**CoSi2 (fluorite): tuning the volume per atom through the biaxial strain in the (001) plane**

The question is this. At which biaxial strain in the (001) plane does the volume per atom of CoSi2 (fluorite) reach 12.394 Å³, within 0.010 Å³? Calculations with PBEsol in VASP will answer it. Calculations are available only at the following settings: -1, -0.5, 0, +0.5 and +1 %.

The first setting is +1 %. It gives 12.602 Å³.

So far the result is too high. It is known that stretching a crystal usually gives it more volume. The search therefore moves to 0 %. The value there is 12.495 Å³.

On a linear estimate, the target lies at about -0.94 %. The nearest setting we can use is -1 %. There the value is 12.397 Å³.

The target of 12.394 Å³ is thus met. The search required three runs.